**Adjusting strain along [0001] under uniaxial stress to set the volume per atom of Al2In5As5P2 (R3m)**

Calculations with GFN1-xTB in tblite were used to find the strain along [0001] under uniaxial stress that brings the volume per atom of Al2In5As5P2 (R3m) to 25.367 Å³ within 0.010 Å³. The computed settings are restricted to -1, 0, +1 and +2 %.

The first run, at +1 %, gives 25.468 Å³. It is known that stretching a crystal usually gives it more volume. As the value so far is too high, the next run used 0 % and yielded 25.374 Å³. This value lies within the tolerance of the target, and the search stops here.